Screening crystals of three elements for a target effective electron mass

We are given 10 crystals of three elements and wish to find one whose effective electron mass lies within 0.02 mₑ of 0.24 mₑ. The effective electron mass is computed for a single candidate at a time, with LAK in VASP 6.6.1. Before these calculations were made, each structure was relaxed using r2SCAN. For each candidate the minimum direct gap has been calculated before, and the values are listed in the table.

| candidate | structure | minimum direct gap (eV) |
|---|---|---|
| Sr2Cl2O | Cmmm | 4.15 |
| In8As5P3 | P2 | 0.90 |
| HfSn3O8 | C222 | 3.42 |
| MgCd7Se8 | P3m1 | 1.56 |
| Sr3Ga2O6 | I4/mmm | 2.71 |
| RbNaF2 | P4/mmm | 5.46 |
| ZnSnN2 | P2_1/c | 0.76 |
| K3I2Cl | P-3m1 | 4.26 |
| In5As4P | Imm2 | 0.71 |
| Y5GaN6 | Amm2 | 1.31 |

For crystals of three elements, earlier results indicate that the effective electron mass is mostly larger where the minimum direct gap is larger. We let this steer the search.

The search opens with Sr2Cl2O, which gives 0.60 mₑ. The result is above the target. The next candidate should have a smaller minimum direct gap, and In8As5P3, at 0.90 eV, gives 0.06 mₑ. Drawing a straight line through the two most recent results, we expect the target near a minimum direct gap of 1.98 eV. The closest remaining candidate is MgCd7Se8, at 1.56 eV, which yields 0.14 mₑ. The straight line through the last pair of results reaches the target at a minimum direct gap of about 2.38 eV. We therefore take Sr3Ga2O6, whose minimum direct gap is 2.71 eV, and find 0.40 mₑ. The search closes without a result. Both the rule used to choose candidates and the values computed so far point to a minimum direct gap in the interval from 1.56 eV to 2.71 eV, and no candidate left untested lies in it. Of the crystals examined, MgCd7Se8 came closest, at 0.14 mₑ.